Screening films that contain oxygen for a given band gap

This section identifies which of 13 films that contain oxygen reaches a band gap of 3.3 eV to within 0.1 eV. Each candidate is calculated in turn with revPBE in SIESTA.

For each candidate, the mean nearest-neighbour distance from earlier calculations is given below.

\begin{tabular}{lrrr}
\hline
candidate & crystal structure & film & mean nearest-neighbour distance (Å) \\
\hline
Ba2IrO4(001) & – & 13 Å, Ba at the surface & 2.248 \\
Cu2AuO6(001) & – & 7 Å, Cu at the surface & 2.028 \\
Ag2O(111) & – & 8 Å, O at the surface & 2.115 \\
YTaO4(100) & I-4m2 & 6.0 Å & 1.989 \\
Sr2VO4(001) & I4/mmm & 6.4 Å & 2.160 \\
BaSrIrO4(001) & – & 13 Å, Sr at the surface & 2.228 \\
TiO2(010) & Pnma & 5.6 Å & 1.828 \\
NaBiO2(001) & C2/c & 4.8 Å & 2.202 \\
Ag6SO2(111) & – & 8 Å, S at the surface & 2.168 \\
In2O3(0001) & R-3c & 4.9 Å & 2.081 \\
LaCuSbO(101) & P4/nmm & 7.6 Å & 2.413 \\
HfO2(001) & rutile & 6.4 Å & 1.959 \\
Ag6SeO2(111) & – & 8 Å, Se at the surface & 2.185 \\
\hline
\end{tabular}

Earlier results for films that contain oxygen show that those with a larger mean nearest-neighbour distance mostly have a smaller band gap. This guides the choice of candidates.

1. The calculation begins with Sr2VO4(001) and yields 0.0 eV.
2. Since the result falls short of the target, the next candidate has a smaller mean nearest-neighbour distance. This is TiO2(010) (1.828 Å), which gives 3.3 eV.

With a result matching 3.3 eV, this crystal is the one sought, identified after two runs.